This part searches for a value of the biaxial strain in the (010) plane that brings the density of InCuAg4Sn2 (Pm) to 9.080 g/cm³. Results within 0.020 g/cm³ count as a match. The method is PBEsol, and the program is CP2K 2026.2. The calculations can only be done at -3, -2, -1 and 0 %.

I started at −1 %. This gives 9.048 g/cm³. So far the result is too low. Since stretching a crystal usually lowers its density, the next setting should be −3 %. The run with −3 % gives 9.182 g/cm³. The results at −3 % and −1 % are on opposite sides of the target. I therefore chose −2 %, which lies between them. The result is 9.124 g/cm³. The settings −2 % and −1 % are neighbours. The target of 9.080 g/cm³ lies between their results. Neither result is within the tolerance. The closest one is −1 %, with 9.048 g/cm³. A straight line between the two results reaches the target at about −1.4 %.